Calculations with LDA in GPAW 26.7.0 are used to identify, among 14 crystals that contain titanium, a crystal with a formation energy of −1.8310 eV/atom, within 0.1000 eV/atom. Candidates are taken one at a time. The following table gives the known mean atomic mass of every candidate.

```
candidate      structure  mean atomic mass (u)
TiNbGa2             Pmmm                 70.05
TiVPb2O6          P4/mmm                 60.92
TiTaMo2             Pmmm                105.18
Ti3AgS3         P6_3/mmc                 49.66
TiAl5Rh           P4/mmm                 40.81
TiCoBi      half-Heusler                105.26
Ti4Fe8Sn3C         Pm-3m                 62.90
Ti6InPb            P-6m2                 76.15
TiS              WC type                 39.96
TiCo2        cubic Laves                 55.24
TiO2                C2/m                 26.62
ZrTiSi2             Pmmm                 48.82
TiO            NiAs type                 31.93
TiCo2Sn          Heusler                 71.11
```

Previous results for crystals that contain titanium show mean atomic mass and formation energy rising together in most cases, those with a higher mean atomic mass having a higher formation energy. This was used to direct the search.

TiCoBi is calculated first and gives −0.4357 eV/atom.

The value exceeds the target. The next candidate therefore has a lower mean atomic mass: Ti6InPb, at 76.15 u, which gives −0.1853 eV/atom.

The calculation for Ti6InPb moved the result away from the target, in contradiction to the rule of thumb. The mean atomic mass alone does not decide the outcome, and further candidates are calculated. To lower the result, a candidate with a lower mean atomic mass is selected: TiS (39.96 u), giving −1.7785 eV/atom.

This crystal is therefore the one sought.